Finding a crystal with a set minimum direct gap among crystals that contain aluminium

Among 10 crystals that contain aluminium, which reaches a minimum direct gap of 5.801 eV to within 0.200 eV? GPAW 26.7.0 calculations with PBE+D3, one candidate at a time, will tell. The calculations use structures relaxed previously with r2SCAN. For all candidates, the mean atomic mass is known in advance:

\begin{tabular}{lrr}
\hline
candidate & structure & mean atomic mass (u) \\
\hline
Al3SbAs2 & P3m1 & 58.76 \\
AlPO4 & I-4 & 20.33 \\
LaLuAl2O6 & R32 & 46.38 \\
Al2GaSb2As & Imm2 & 73.69 \\
AlGa2In2As5 & Cm & 77.07 \\
GaAlSb2 & Pmc2\_1 & 85.06 \\
Al8In2Sb5P5 & Cm & 60.46 \\
AlCuO2 & P6\_3/mmc & 30.63 \\
AlIn2AsP2 & Cm & 65.58 \\
AlPO4 & P3\_121 & 20.33 \\
\hline
\end{tabular}

The mean atomic mass serves as a guide here, since earlier results for crystals that contain aluminium show that a higher mean atomic mass mostly comes with a smaller minimum direct gap.

We start with Al8In2Sb5P5 and obtain 0.530 eV.

The result is below the target. We move to a lower mean atomic mass and take AlPO4 (I-4) (20.33 u), which gives 5.886 eV.

This crystal matches the target value 5.801 eV, so the search stops after two runs.